The aim is a density of 6.252 g/cm³ for BaMn2As2 (I4/mmm), within 0.006 g/cm³, and the biaxial strain in the (001) plane needed for it is determined by calculation (PBEsol, VASP 6.6.1). For this question, results can be obtained at -1, -0.5, 0, +0.5 and +1 % only.

A first run was made at 0 %, giving 6.297 g/cm³.

Because stretching a crystal usually lowers its density, a value that is too high indicates on which side the next setting should lie. The run is therefore made with +1 %. It gives 6.233 g/cm³.

The linear estimate based on the last two runs is about +0.70 %. Since +0.5 % is the nearest available setting, it was chosen, giving 6.265 g/cm³.

The target of 6.252 g/cm³ lies between the results for +0.5 % and +1 %, which are neighbouring settings, but neither result is within the tolerance. The closest result, 6.265 g/cm³, is obtained with +0.5 %. A straight line between the two results reaches the target at about +0.70 %.